To find which of 12 crystals that contain titanium reaches a density of 3.6 g/cm³ (within 0.3 g/cm³), I ran MACE-MPA-0 in MACE 0.3.16 on one candidate after another.

Here are the candidates with their known mean atomic mass:

| candidate | structure | mean atomic mass (u) |
|---|---|---|
| Ti3Ir3Si2Ge | P-6 | 94.34 |
| Hf2TiSiO8 | Pm | 46.74 |
| TiCu2Au | P4/mmm | 92.98 |
| ZrHfTiGeO8 | P222 | 43.18 |
| TiPbSeO2 | P4/mmm | 73.21 |
| TiSn3S8 | R-3m | 55.04 |
| TiOs | CsCl type | 119.05 |
| TiSn3Se2S6 | Cm | 62.86 |
| Ti2InFe4As | R-3m | 63.61 |
| TiVSi4 | Amm2 | 35.19 |
| TiS2 | Pca2_1 | 37.33 |
| CaTiSO2 | P4/mmm | 30.40 |

In earlier results for crystals that contain titanium, the ones with a higher mean atomic mass mostly had a higher density, which is what I used here.

I began with Ti3Ir3Si2Ge. Its density comes out at 10.6 g/cm³. With the value too high, the next candidate is TiVSi4, with a lower mean atomic mass (35.19 u). It yields 4.3 g/cm³. Since the value is too high, the next choice is CaTiSO2, whose mean atomic mass is lower at 30.40 u. The result is 3.4 g/cm³. This is the one, and the search ends here.